To find the strain along [001] under uniaxial stress at which Ba2HfTiO6 (Amm2) attains a volume per atom of 13.98 Å³, within 0.02 Å³, we performed a series of PW91 calculations with SIESTA 5.4.2. Since runs are possible only at -2.4, -1.2, 0, +1.2 and +2.4 %, the answer is restricted to these values.

The first calculation, at 0 %, gives 14.17 Å³. It is known that stretching a crystal usually gives it more volume. As the current result was too high, this pointed to -2.4 % as the next setting, and the run there gave 13.97 Å³. The result is thus within the tolerance, and the search concluded after two runs in total. If one interpolates between the runs, the target of exactly 13.98 Å³ is reached near -2.28 %.